Finding the biaxial strain in its plane at which Bi2Se3 (single layer) has the required maximum zone-centre phonon frequency without LO shift

PBE calculations in GPAW are used to find at which biaxial strain in its plane the maximum zone-centre phonon frequency without LO shift of Bi2Se3 (single layer) equals 170.52 cm⁻¹, within 0.70 cm⁻¹. Calculations can be carried out only at the following settings: 0, +1, +2 and +3 %.

A first run at 0 % yields 175.35 cm⁻¹.

With the first run at the end of the available range and its result too high, all remaining candidates lie on one side. +1 % is tried next and gives 170.88 cm⁻¹.

This is within the tolerance of the target, and the search ends.